At what biaxial strain in the (001) plane does MnFe2 (Fmmm) reach a volume per atom of 10.495 Å³, to within 0.030 Å³? I run PBEsol calculations in VASP to answer that. Keep in mind that the setup allows -4.5, -3, -1.5 and 0 % and nothing else.

My first run is at 0 %. It gives 10.701 Å³. So far the value comes out too high. I choose -1.5 % next because stretching a crystal usually gives it more volume, and it gives 10.490 Å³.

This lies within the tolerance, so I stop the search. Interpolating between the runs, exactly 10.495 Å³ would come at about -1.46 %.